Goal: among 12 crystals of the Cu3Au type, find one with a density of states near the Fermi level of 0.37 states/eV per atom within 0.02 states/eV per atom. Each candidate is calculated in turn with PBEsol using CP2K 2026.2. Listed below is the mean nearest-neighbour distance for each candidate, taken from earlier calculations.

```json
[
  {"candidate": "AlPd3", "mean nearest-neighbour distance (Å)": 2.73},
  {"candidate": "HfIr3", "mean nearest-neighbour distance (Å)": 2.77},
  {"candidate": "LuAl3", "mean nearest-neighbour distance (Å)": 2.94},
  {"candidate": "GaNi3", "mean nearest-neighbour distance (Å)": 2.50},
  {"candidate": "Mg3Sn", "mean nearest-neighbour distance (Å)": 3.20},
  {"candidate": "TiAl3", "mean nearest-neighbour distance (Å)": 2.80},
  {"candidate": "Cu3Pt", "mean nearest-neighbour distance (Å)": 2.60},
  {"candidate": "Cd3Mo", "mean nearest-neighbour distance (Å)": 2.97},
  {"candidate": "LuIn3", "mean nearest-neighbour distance (Å)": 3.21},
  {"candidate": "In3Cu", "mean nearest-neighbour distance (Å)": 3.11},
  {"candidate": "SrPb3", "mean nearest-neighbour distance (Å)": 3.57},
  {"candidate": "NbCd3", "mean nearest-neighbour distance (Å)": 3.01}
]
```

Earlier results for crystals of the Cu3Au type show that those with a larger mean nearest-neighbour distance mostly have a lower density of states near the Fermi level. This guides the choice. Starting with LuIn3 gives 0.42 states/eV per atom. Above target, so the search moves to a larger mean nearest-neighbour distance: SrPb3 at 3.57 Å gives 0.35 states/eV per atom. This is the crystal that was looked for. It meets 0.37 states/eV per atom, and the search needed two runs.